Searching crystals of space group P2/m that contain arsenic for a given formation energy

The task: find, among 11 crystals of space group P2/m that contain arsenic, a crystal whose formation energy is -0.681 eV/atom within 0.020 eV/atom. We run PET-OMat-S in UPET, one candidate at a time. Earlier calculations give the mean nearest-neighbour distance of each candidate. The table below lists them.

| candidate | mean nearest-neighbour distance (Å) |
|---|---|
| NaScZn4As4 | 2.575 |
| NbMoAs4 | 2.604 |
| BaNiPdAs2 | 2.626 |
| Fe3NiAs8 | 2.357 |
| Cr3RuAs4 | 2.526 |
| CrMoAs4 | 2.513 |
| RbMg4ScAs4 | 2.712 |
| Cr3FeAs4 | 2.490 |
| TaNbAs4 | 2.639 |
| BaCaMg4As4 | 2.786 |
| OsAsP | 2.412 |

In earlier results for crystals of space group P2/m that contain arsenic, the formation energy was mostly lower where the mean nearest-neighbour distance was larger. This tells us which candidate to try next.

For Cr3FeAs4, the first candidate, the formation energy is -0.135 eV/atom. Above the target, so a larger mean nearest-neighbour distance is next: RbMg4ScAs4 with 2.712 Å. Result: -0.663 eV/atom. That matches the target -0.681 eV/atom within the tolerance, so this is the crystal we wanted.